Calculations with rVV10 in Quantum ESPRESSO 7.5 serve to find the biaxial strain in the (0001) plane at which the in-plane stress of TaWMoS6 (P3m1) equals 3.7 GPa within 0.4 GPa. Calculations are available only at -1.5, -0.75, +0.75 and +1.5 %.

A first calculation at -0.75 % gives -2.0 GPa. Since more stretching needs more tensile stress and the present value is too low, +0.75 % is the natural next setting. It yields 1.9 GPa. By a linear estimate from the last two runs, the target lies at about +1.44 %. The nearest setting, +1.5 %, yields 3.7 GPa. This falls within the tolerance, which concludes the search.